This search looks for the strain along [010] under uniaxial stress that brings the density of In3BAs4 (Pm) to 5.381 g/cm³. A deviation of up to 0.008 g/cm³ is accepted. All runs use PET-OMat-S in UPET 0.3.1. Only the settings 0, +1.5, +3 and +4.5 % were available for the runs.

A first calculation at +4.5 % returns 5.290 g/cm³. The value obtained so far is too low. Since stretching a crystal usually lowers its density, the search moves to +1.5 %. This run gives 5.366 g/cm³.

The last step went the right way but not far enough. The next run is at 0 %, further on. It gives 5.406 g/cm³. The target of 5.381 g/cm³ is not reached within the tolerance by any available setting. It lies between the results of the neighbouring settings 0 % and +1.5 %. The nearer result is 5.366 g/cm³, obtained with +1.5 %. A linear estimate places the target at about +0.9 %.